Progress on finding the biaxial strain in the (001) plane that gives Si11Sn (P-4m2) the wanted density

Our aim was to locate the biaxial strain in the (001) plane at which Si11Sn (P-4m2) has a density of 2.77 g/cm³, allowing a deviation of 0.01 g/cm³, and we did this through a series of PBEsol calculations in GPAW. Our runs are restricted to 0, +1, +2 and +3 %, which means any answer must come from among these points.

We began at +3 % and obtained 2.71 g/cm³. The value obtained so far was too low, and since stretching a crystal usually lowers its density, the search moved to +2 %, which gave 2.74 g/cm³. A straight line through the last two runs reaches the target at about +1.0 %. The nearest available setting is +1 %, and the run there gave 2.77 g/cm³. The run at +1 % gave 2.77 g/cm³, which satisfies the target of 2.77 g/cm³. In total the search took three runs.